**Looking among crystals of space group P3m1 for a set density**

Aim: among 10 crystals of space group P3m1, find one with a density of 4.60 g/cm³, within 0.30 g/cm³. Candidates are calculated one by one with revPBE in GPAW. The mean atomic mass of each candidate is already known and is listed below.

| candidate | mean atomic mass (u) |
|---|---|
| VGaC2 | 36.17 |
| ZrTaCN | 74.55 |
| GaAlP2 | 39.66 |
| TaNbN | 95.95 |
| GaAlN2 | 31.18 |
| GaAlAs2 | 61.64 |
| TaMoN | 96.97 |
| InAlN2 | 42.45 |
| Ga5InAsP5 | 57.77 |
| GaBPN | 31.38 |

Among crystals of space group P3m1, a higher mean atomic mass has mostly gone with a higher density in earlier results. The search uses this as a guide, within crystals of space group P3m1. The first candidate is TaMoN, with a density of 12.26 g/cm³. Too high. The next candidate should have a lower mean atomic mass, so InAlN2 (42.45 u) is tried. It gives 5.24 g/cm³. Linear estimate from the last two results: a mean atomic mass of about 37.48 u. The closest remaining candidate is VGaC2, at 36.17 u. It gives 4.70 g/cm³. The crystal matches the target of 4.60 g/cm³, so no further crystals need checking.